Search among 13 films with (11-20) faces that contain tin for an electron affinity of 3.7 eV within 0.1 eV, calculating one candidate at a time with PBEsol in Quantum ESPRESSO 7.5. The band gap of each candidate is known from earlier calculations.

```
candidate          crystal structure             film  band gap (eV)
Sn5Se4S(11-20)                  R-3m            4.2 Å            1.2
SnPb2Te2Se(11-20)              P-3m1            8.9 Å            0.6
GeSn2Te2Se(11-20)               P3m1            6.4 Å            0.3
Ge4SnTe4Se(11-20)                R3m            4.2 Å            0.5
SnPb4TeSe4(11-20)                R3m            4.3 Å            1.3
SnGeSiC(11-20)                  P3m1            7.4 Å            0.3
Cd2SnTeSe2(11-20)              P-3m1            4.2 Å            1.3
Si3Sn(11-20)                    P3m1  6.0 Å, H-capped            2.0
SiGe2Sn3(11-20)                 P3m1  6.4 Å, H-capped            1.0
SiSnC2(11-20)                    R3m            6.6 Å            0.4
HgSnN2(11-20)                   P3m1            7.1 Å            0.2
Si3Ge2Sn(11-20)                 P3m1  6.0 Å, H-capped            1.4
SiSn(11-20)                     P3m1  8.5 Å, H-capped            1.2
```

Among films with (11-20) faces that contain tin, a larger band gap has mostly gone with a smaller electron affinity in earlier results. The choice follows this.

The first candidate, Si3Ge2Sn(11-20), gives 3.3 eV. That is too low, so the next candidate has a smaller band gap: SiGe2Sn3(11-20), with 1.0 eV. It gives 3.7 eV. That meets the target. The search ends with this crystal after two runs.